Using VASP with PBEsol, the workflow calculates the linear thermal expansion coefficient at 300 K of 13 crystals of two elements one by one until it finds a value of 19.66 ×10⁻⁶/K, within 0.70 ×10⁻⁶/K.

Each candidate's bulk modulus has been calculated before, and the table below summarizes these results.

| candidate | structure | bulk modulus (GPa) |
|---|---|---|
| YAu2 | I4/mmm | 115 |
| Si2Ge | P3m1 | 86 |
| Si3C5 | P-43m | 250 |
| WMo | P4/nmm | 304 |
| TiAg | P4/nmm | 123 |
| La2O3 | P-3m1 | 124 |
| YSi | Cmcm | 96 |
| ScAl2 | cubic Laves | 93 |
| SrCd | CsCl type | 28 |
| NbPt2 | Immm | 275 |
| InTe | rock salt | 49 |
| NbSi | Cmcm | 198 |
| TiAl | P4/mmm | 121 |

The choice is guided by earlier results for crystals of two elements, where the linear thermal expansion coefficient at 300 K is mostly smaller when the bulk modulus is higher.

The first calculation, for NbPt2, yields 7.50 ×10⁻⁶/K. The result falls short of the target, so the search moves to ScAl2, whose bulk modulus of 93 GPa is lower. It gives 11.61 ×10⁻⁶/K. Since the result lies below the target, a crystal with a lower bulk modulus is taken next: SrCd, at 28 GPa, which gives 21.54 ×10⁻⁶/K. A linear estimate based on the last two results points to a bulk modulus of about 40 GPa, so InTe, whose bulk modulus of 49 GPa is nearest among those left, is calculated next. It gives 19.93 ×10⁻⁶/K. This crystal satisfies the target within the tolerance, which ends the search after four runs.